I ask at which biaxial strain in the (0001) plane the minimum direct gap of BaNa2MgP2O8 (P-3) reaches 7.18 eV, within 0.01 eV, and answer it with HSE06@PBE calculations in GPAW 26.7.0. Before these calculations I relaxed the crystal structures with a different method, PBE. For this question I am restricted to runs at -2.25, -1.5, -0.75 and 0 %.

Beginning with 0 %, I get 7.07 eV. I began at an extreme setting, and the value came out too low. That leaves the settings on a single side, and of these I take -1.5 % next. The result is 7.18 eV. The result falls inside the tolerance, and I stop the search at this point.